The biaxial strain in the (001) plane at which the volume per atom of Ti4MoN5 (C2/m) reaches 9.307 Å³, within 0.020 Å³, was sought by calculations at the PET-OMAD-S level with UPET. No runs can be carried out except at -3, -2, -1 and 0 %.

At 0 %, a value of 9.409 Å³ was obtained in the first run. So far the result is too high. It is known that stretching a crystal usually gives it more volume. Accordingly, −2 % is chosen as the next setting, and 9.195 Å³ is obtained.

A linear estimate from the two most recent runs gives about −1.0 %. Since −1 % is the nearest available setting, it was used. The result was 9.304 Å³. The target of 9.307 Å³ is thus met within the tolerance, and the search is ended after three runs.

A record of the runs, in the order in which they were made, is given below.

```
strain (%),volume per atom (Å³)
0,9.409
-2,9.195
-1,9.304
```